Searching among films with (010) faces that contain carbon for a given work function

The task is to find which of 16 films with (010) faces that contain carbon has a work function of 3.887 eV, within 0.060 eV. The work function is calculated with r2SCAN in VASP, one candidate at a time. For each candidate, the mean nearest-neighbour distance is already known from previous calculations, and the table below gathers them.

| candidate | crystal structure | film | mean nearest-neighbour distance (Å) |
|---|---|---|---|
| Ta2MoCN2(010) | Amm2 | 9.1 Å | 2.03 |
| Ti2Mo2CN(010) | Imm2 | 4.2 Å | 2.05 |
| Hf4CN(010) | Cmmm | 11.3 Å | 2.22 |
| Ta5NbC3N3(010) | Amm2 | 4.5 Å | 2.01 |
| Ti3CN2(010) | Cmmm | 6.4 Å | 2.07 |
| HfTiC(010) | Cmmm | 15.3 Å | 2.17 |
| HfTa2C3(010) | Immm | 4.5 Å | 2.17 |
| HfTaNbC3(010) | Imm2 | 9.0 Å | 2.17 |
| HfNb2MoC4(010) | C2/m | 6.3 Å | 2.08 |
| Ti2WMoC4(010) | C2/m | 7.6 Å | 2.08 |
| YNiC2(010) | Amm2 | 6.7 Å | 1.79 |
| Ti2NbCN2(010) | Imm2 | 4.3 Å | 2.07 |
| Si2GeSnC2(010) | Cm | 5.1 Å | 1.98 |
| Ta3NbC4(010) | C2/m | 4.7 Å | 2.17 |
| Ta3CN2(010) | Amm2 | 4.5 Å | 2.00 |
| Nb2CrCN2(010) | Imm2 | 8.6 Å | 2.08 |

Among films with (010) faces that contain carbon, a larger mean nearest-neighbour distance has mostly gone together with a smaller work function in earlier results, and the search makes use of this.

Starting with Ta3CN2(010), we find a work function of 4.597 eV.

Too high. Following the rule of thumb, we choose HfNb2MoC4(010), whose mean nearest-neighbour distance of 2.08 Å is larger, and find 3.862 eV.

Its result lies within the tolerance of the target, so this is the crystal sought, found after two runs.